# Matching a required volume per atom among crystals that contain yttrium

One at a time, candidates from 11 crystals that contain yttrium are calculated with PBE in VASP until one shows a volume per atom of 22.50 Å³, within 0.60 Å³. The following table gives the known mean atomic mass of every candidate.

| candidate | structure | mean atomic mass (u) |
|---|---|---|
| YAl3N4 | Cmmm | 28 |
| YGa3As2 | P-4m2 | 75 |
| Y2Zn | P4_2/nmc | 81 |
| YSb3As4 | Pm-3m | 94 |
| Y2F | Pbcn | 66 |
| YTl2 | fluorite | 166 |
| Y3ScRu4 | I-43m | 89 |
| Sr2Y | P6/mmm | 88 |
| YNbTl | P4/mmm | 129 |
| Y4Os | Im-3m | 109 |
| YMgI2 | P4/mmm | 92 |

Previous results for crystals that contain yttrium show mean atomic mass and volume per atom rising mostly together, those with a higher mean atomic mass having a larger volume per atom. This guides the selection. The first candidate is Sr2Y, whose volume per atom comes out as 43.42 Å³. The value exceeds the target, so the search moves to a lower mean atomic mass, taking YAl3N4 (28 u). Its result is 10.13 Å³. A linear estimate from the last two results places the target near a mean atomic mass of 50 u. The closest remaining candidate is Y2F, at 66 u, which yields 22.32 Å³. This crystal is therefore the one sought, and the search ends.